Search over number of layers for a given electron affinity of WMoSe4 (Pmmn)

The question is which number of layers brings the electron affinity of WMoSe4 (Pmmn) to 3.59 eV, with a tolerance of 0.02 eV. It is answered with HSE06@PBE calculations in GPAW. All structures had previously been relaxed with PBE+D3(BJ). The available settings are limited to 1, 2, 3 and 5 layers.

Starting at 5 layers, the result is 3.65 eV. The first run used the setting at one end of the range. Its value was too high. Only settings on one side are left, so 3 layers is next. It gives 3.58 eV. This run is within the tolerance. No further settings are tried.